Finding a given mean nearest-neighbour distance among crystals that contain bromine

Calculations with PET-OMat-S in UPET 0.3.1 are used, one candidate at a time, to find which of 11 crystals that contain bromine reaches a mean nearest-neighbour distance of 2.9134 Å, allowing 0.0200 Å.

The candidates are listed below together with their known mean atomic mass.

<table>
<tr><th>candidate</th><th>mean atomic mass (u)</th></tr>
<tr><td>PbIBr (P4/nmm)</td><td>138.0</td></tr>
<tr><td>NaAg4Br5 (C2/m)</td><td>85.4</td></tr>
<tr><td>InTlAsBr (Fmmm)</td><td>118.5</td></tr>
<tr><td>Ca3AsBr3 (Pm-3m)</td><td>62.1</td></tr>
<tr><td>CsGeBr2Cl (Cm)</td><td>80.2</td></tr>
<tr><td>Cu5Br2Cl3 (Immm)</td><td>58.4</td></tr>
<tr><td>MgVPBr (P4/mmm)</td><td>46.5</td></tr>
<tr><td>Li6VBr8 (Fm-3m)</td><td>48.8</td></tr>
<tr><td>Cu5Br4F (I4/mmm)</td><td>65.6</td></tr>
<tr><td>Ti2BrN (P-6m2)</td><td>47.4</td></tr>
<tr><td>Hg2PBr (R3m)</td><td>128.0</td></tr>
</table>

Among crystals that contain bromine, a higher mean atomic mass has generally gone together with a larger mean nearest-neighbour distance in earlier results, which helps to decide which candidate to try. Starting with Li6VBr8, the calculation gives 2.7057 Å. To bring the result up, a crystal with a higher mean atomic mass is needed, and CsGeBr2Cl, with a mean atomic mass of 80.2 u, gives 2.7746 Å. That is too low, so a crystal with a higher mean atomic mass is chosen next: NaAg4Br5, whose mean atomic mass is 85.4 u. It gives 2.9138 Å. The result lies within the allowed deviation from the target, and this crystal ends the search.